This search looks for the strain along [010] under uniaxial stress at which the uniaxial stress of PdPtSe3S (P2_1) equals −3.66 GPa, to within 0.40 GPa. All runs are done with rev-vdW-DF2 in VASP 6.6.1. The search is limited to the settings -3, -1.5, +1.5 and +3 %, since runs are possible there and nowhere else.

The search starts at +1.5 %. The result is 1.82 GPa.

The current result is too high, and more stretching needs more tensile stress. The search therefore continues with −3 %, which gives −3.47 GPa. That meets the target within the tolerance, so the search finishes with two runs.